Target: a volume per atom of 17.47 Å³ within 0.05 Å³ for ScGaP2O8 (P-4). Variable: biaxial strain in the (001) plane. Calculations: r2SCAN, the unnamed code. Only the settings -2, -1, 0, +1 and +2 % are available for calculation.

Run 1 (−2 %): 16.52 Å³.
Result so far: too low. Known relation: stretching a crystal usually gives it more volume. Next setting accordingly: 0 %. Value: 17.00 Å³.
A straight line through the last two runs reaches the target at about +2.0 %. The nearest available setting is +2 %, which gives 17.46 Å³.
That meets the target of 17.47 Å³ within the tolerance, so no further run is needed.